The task is to find, among 11 crystals that contain yttrium, one whose effective electron mass is 0.122 mₑ to within 0.020 mₑ. Each candidate is calculated separately with PBEsol in VASP. We begin from earlier calculations, which give the following minimum direct gap for the candidates.

```
candidate	structure	minimum direct gap (eV)
Li2YTe2F	Cmmm	0.90
YCuSeO	R3m	0.97
LiYTe2	R-3m	1.96
Y3CuTeSeS3	P-6	1.68
Y2Sc2Al3N7	Cm	1.40
YGaIn4N6	Cm	0.69
YInN2	Pm	1.10
Cs2Y2S3O	Pm	1.87
YPtSb	half-Heusler	0.35
YIn2N3	C2/c	1.10
KYCd2Cl8	Cm	3.14
```

For crystals that contain yttrium, earlier results show that minimum direct gap and effective electron mass mostly rise together: a larger minimum direct gap usually means a larger effective electron mass. The choice follows from this.

1. Our first choice is Li2YTe2F, and its effective electron mass is 0.317 mₑ.
2. This is too high, so the next candidate should have a smaller minimum direct gap: YPtSb, with 0.35 eV. It gives 0.050 mₑ.
3. A straight line through the last two results puts the target at a minimum direct gap of about 0.50 eV. Among the remaining candidates, YGaIn4N6 comes nearest, with 0.69 eV, and gives 0.109 mₑ.

This is the crystal we were looking for, so the search ends here.